You want to know which of 13 crystals that contain barium comes to an elastic constant C11 of 123.8 GPa, give or take 7.0 GPa. I work through them one at a time with PBE in GPAW. The formation energy of each candidate is known from earlier calculations and appears in the table below.

```
candidate  structure  formation energy (eV/atom)
Ba3ZnP2S      P4/mmm                      −1.225
Ba2SrO3        P-3m1                      −2.524
BaAl2P2     P6_3/mmc                      −0.679
Ba2ZrTiO6      Fm-3m                      −3.175
CsBaBr2Cl     P4/mmm                      −2.174
Ba2TiPbO6       P4mm                      −2.364
Ba2NbBiO6      Fm-3m                      −2.443
BaSrF4          R-3m                      −3.872
Ba4TeSe3       Pm-3m                      −1.967
BaCd2Sb2       P-3m1                      −0.553
BaCa2AsP        P4mm                      −1.038
Ba2Ta2O7       Fd-3m                      −2.843
BaCeO2F2         R3m                      −3.464
```

I let earlier results for crystals that contain barium guide the choice. In those, the elastic constant C11 is mostly lower where the formation energy is higher.

For BaCa2AsP, the first candidate, the elastic constant C11 comes out at 53.8 GPa. The value is too low. Next is Ba4TeSe3, with a lower formation energy of −1.967 eV/atom, and it gives 76.1 GPa. Too low, so I move to a lower formation energy. Ba2SrO3 has −2.524 eV/atom and comes out at 125.0 GPa. It falls within the tolerance, so this crystal is the one, found after three runs.